# Data for FeNi (Cmmm): mean nearest-neighbour distance against thickness of a film with (010) faces

The thickness of a film with (010) faces at which the mean nearest-neighbour distance of FeNi (Cmmm) comes to 2.4805 Å, within 0.0006 Å, is sought. Calculations were performed with PET-OMat-S in UPET 0.3.1. No settings other than 5.4, 10.8, 16.1 and 21.5 Å were considered in the calculations.

At 16.1 Å, the first run yields 2.4870 Å. The result lies above the target. To find the direction, a second run is performed at 10.8 Å, which yields 2.4807 Å. This value lies within the tolerance, so the search was concluded after two runs.